# Screening crystals that contain carbon for a given effective electron mass

This section searches 12 crystals that contain carbon for an effective electron mass of 0.438 mₑ within 0.030 mₑ, calculating one candidate after another with optB88-vdW in CP2K.

For each candidate, the minimum direct gap is available from earlier calculations. The values are these:

```
candidate    structure  minimum direct gap (eV)
MgCN2             R-3m                     4.62
Li2CN2          I4/mmm                     3.63
SrCN2             R-3m                     4.02
HfSiC2            P3m1                     1.35
CaC2            I4/mmm                     2.53
Na2PtC2          P-3m1                     0.40
TiC        zinc blende                     0.47
K2PtC2           P-3m1                     0.98
TaAlC2          P6_3mc                     1.24
CaCN2             R-3m                     4.31
Si3Sn2C5          P3m1                     2.38
SnC             P6_3mc                     1.21
```

Among crystals that contain carbon, a larger minimum direct gap has in earlier results mostly gone with a larger effective electron mass. The choice of candidates follows this rule.

Li2CN2 is calculated first. Its effective electron mass is 0.821 mₑ.

Too high. Next: SnC, with a smaller minimum direct gap (1.21 eV). Result: 0.102 mₑ.

A linear estimate gives about 2.34 eV for the minimum direct gap required. Among the candidates not yet calculated, Si3Sn2C5 is closest at 2.38 eV. Its result is 0.386 mₑ.

A straight line through the last two results puts the target at a minimum direct gap of about 2.59 eV. Of the crystals left, CaC2 comes nearest, with 2.53 eV, and gives 0.448 mₑ.

The tolerance is met, and this crystal is the one looked for. The search took four runs.